Finding the biaxial strain in the (0001) plane that gives MnSe (NiAs type) the wanted volume per atom

Here we search for the biaxial strain in the (0001) plane that gives MnSe (NiAs type) a volume per atom of 18.922 Å³, within 0.050 Å³. Each run is a calculation with PBE in the unnamed plane-wave code. Only the settings -2, -1, 0, +1 and +2 % can be used for the runs, so we have to pick from this list.

At +1 %, the first calculation gives 19.416 Å³.

The value so far is too high. Since stretching a crystal usually gives it more volume, the next run uses 0 %, and it gives 19.152 Å³.

A linear estimate based on the last two runs points to about -0.9 %. At -1 %, the nearest available setting, the result is 18.911 Å³.

We have hit the target of 18.922 Å³ closely enough, so no more runs are needed. In total the search took three runs.